## Finding the pressure that gives Al3Ga2P5 (I-4m2) a chosen change in volume per atom

The change in volume per atom of Al3Ga2P5 (I-4m2) is to be brought to -1.8 %, within 0.2 %, by a suitable choice of pressure. The calculations use PET-MAD-S 1.6 in UPET 0.3.1. The choice is limited to 1.5, 3, 4.5 and 6 GPa, since these are the only settings at which runs can be made.

Starting at 6 GPa, the calculation gives -6.3 %. The search began at the edge of the available settings, where the result came out too low. This leaves one direction open, and the run with 4.5 GPa gives -4.9 %. Following a straight line through the last two runs, the target lies near 1.2 GPa. The next run uses 1.5 GPa, the nearest setting, and gives -1.8 %. The target, -1.8 %, is reached within the tolerance, so the search ends.